Finding the biaxial strain in the (001) plane that gives MgZnS2 (P-4m2) the wanted minimum direct gap

This section asks which biaxial strain in the (001) plane gives MgZnS2 (P-4m2) a minimum direct gap of 4.510 eV, within 0.007 eV. Each run is a G0W0@HSE06 calculation in VASP 6.6.1. The structures used here come from a prior relaxation with PBEsol. The choice is restricted to the settings -0.75, 0, +0.75 and +1.5 %, since runs are possible at these values only.

A first calculation at -0.75 % yields 4.644 eV. With the first run already at an end of the range and its value too high, there was just one direction left to go. Moving that way to 0 % gave 4.637 eV. That moved toward the target without reaching it, so the next run goes further, to +0.75 %, and gives 4.574 eV. A linear estimate through the two most recent results points to about +1.51 %. At +1.5 %, the nearest setting available, we get 4.512 eV. Since this lies within the tolerance, no further runs are needed.